The question addressed here is at which biaxial strain in the (100) plane the density of HfSnSe2S2 (P2/m) reaches 5.88 g/cm³, within 0.01 g/cm³, and calculations with VASP 6.6.1 at the PBE+D3(BJ) level are used to answer it. Calculations are available only at -1.5, 0, +1.5 and +3 %, so the answer has to be drawn from these settings.

The search begins at +1.5 %, where the result is 5.99 g/cm³. The result so far was too high, and since stretching a crystal usually lowers its density, the next run used +3 %, which gave 5.88 g/cm³. The result is therefore close enough to the target, and the search concluded after two runs.